At which pressure does the lattice parameter a of HfO2 (fluorite) reach 5.023 Å, within 0.003 Å? We answer this with calculations using MS2 in GPAW. Only a fixed set of settings is available. These are 0, 4, 8 and 12 GPa.

We begin with 0 GPa. This gives 5.048 Å. So far the result is too high. Since pressure usually shortens the lattice parameters, we move to 8 GPa. The result is 5.002 Å. Draw a straight line through the last two results. It meets the target near 4.3 GPa. The closest setting we can use is 4 GPa, which gives 5.024 Å. The result agrees with 5.023 Å within the tolerance. The search ends after three runs.

The next table collects the runs described so far. They are listed in the order they were made.

| pressure (GPa) | a (Å) |
|---|---|
| 0 | 5.048 |
| 8 | 5.002 |
| 4 | 5.024 |